Screening crystals of space group R3m that contain selenium by density of states near the Fermi level

Among 8 crystals of space group R3m that contain selenium, which one reaches a density of states near the Fermi level of 0.6 states/eV per atom, to within 0.1 states/eV per atom? Candidates are calculated one by one with rev-vdW-DF2 in Quantum ESPRESSO. Earlier calculations already give the volume per atom for every candidate. These values are collected in the following table.

```
candidate   volume per atom (Å³)
SnBiSbSe4                 26.822
SnPbTeSe2                 29.134
GaSbTe2Se                 28.117
NiSe                      15.805
PdPtSe2                   19.687
Ge2BiSbSe5                26.259
CdSiTe2Se                 26.205
TaSeS                     20.677
```

For crystals of space group R3m that contain selenium, earlier results suggest that a larger volume per atom mostly goes with a lower density of states near the Fermi level, and the choice of candidates follows this.

I start with GaSbTe2Se, which gives 0.2 states/eV per atom. Below target. The next choice is PdPtSe2, with a smaller volume per atom of 19.687 Å³, giving 0.6 states/eV per atom. That matches the target of 0.6 states/eV per atom, and the search stops after two runs.